At which biaxial strain in the (0001) plane does Ga3InTeSe3 (P3m1) have a band gap of 0.38 eV? A deviation of up to 0.02 eV is accepted. The search uses PBE+D3(BJ) calculations run in GPAW. The set of accessible settings is limited to -2.4, -1.6, -0.8 and 0 %.

A first run at -2.4 % gives 0.79 eV. Step one took the extreme setting. The value came out too high. This leaves settings on a single side. -0.8 % is chosen next. The result is 0.52 eV. A straight line through the last two runs reaches the target at about +0.03 %. The nearest available setting is 0 %. It gives 0.37 eV. The target of 0.38 eV is met within the tolerance. The search stops here.